**Identification of a crystal with a given density among crystals of space group I-4m2 that contain phosphorus**

Among 13 crystals of space group I-4m2 that contain phosphorus, one with a density of 4.610 g/cm³, within 0.080 g/cm³, was sought. The density was calculated for one candidate at a time with SevenNet 0.13.0 at the SevenNet-l3i5 level. The mean atomic mass, already known for each candidate, is listed in the following table.

\begin{tabular}{lr}
\hline
candidate & mean atomic mass (u) \\
\hline
Al3Ga2In2P7 & 48 \\
SrLiGaP2 & 45 \\
AlGa4As4P & 64 \\
In3SbP2 & 88 \\
Y2AsPO8 & 34 \\
Al3As2P & 44 \\
Al3P2N & 26 \\
Ga3AsP2 & 58 \\
Ti4PC & 39 \\
AlIn2Bi2P & 118 \\
Sc2AsPO8 & 27 \\
AlGa2P3 & 43 \\
In5As4P & 90 \\
\hline
\end{tabular}

Since, for crystals of space group I-4m2 that contain phosphorus, a higher mean atomic mass has mostly been accompanied by a higher density in earlier results, candidates are chosen with this in view.

1. The search was started with Y2AsPO8. Its density was found to be 4.378 g/cm³.
2. Since the last result was too low, a candidate with a higher mean atomic mass was taken. For AlGa2P3 (43 u), 3.450 g/cm³ was obtained.
3. For AlGa2P3, the deviation from the target increased, in contradiction to the rule of thumb. Factors other than the mean atomic mass must contribute, and further candidates were considered. A result below the target was obtained, so In3SbP2 was selected, having a higher mean atomic mass of 88 u. The calculation gave 4.927 g/cm³.
4. The value exceeds the target. Accordingly, AlGa4As4P, whose mean atomic mass is lower at 64 u, was calculated next and yielded 4.577 g/cm³.

This crystal is therefore the one that was sought, and the search is ended.